# Target maximum zone-centre vibration frequency for Ge (diamond): a search over share of Ge replaced by Si

Here the share of Ge replaced by Si is varied until the calculated maximum zone-centre vibration frequency of Ge (diamond) lies within 10 cm⁻¹ of 285 cm⁻¹. All runs use PBEsol in GPAW 26.7.0. No runs can be made between the listed settings, which are 0, 37.5, 62.5, 75 and 100 %.

At 75 %, the starting point, the result is 486 cm⁻¹. The value lies above the target. Since one run alone does not reveal the direction, a second run is made at 100 %, which gives 509 cm⁻¹.

The last step moved the value the wrong way, so the next run is at 62.5 %, on the other side, and gives 465 cm⁻¹. Since the last change helped but fell short, the setting is pushed further to 0 %. The result there is 288 cm⁻¹. Since the result falls inside the tolerance, the search is complete after four runs.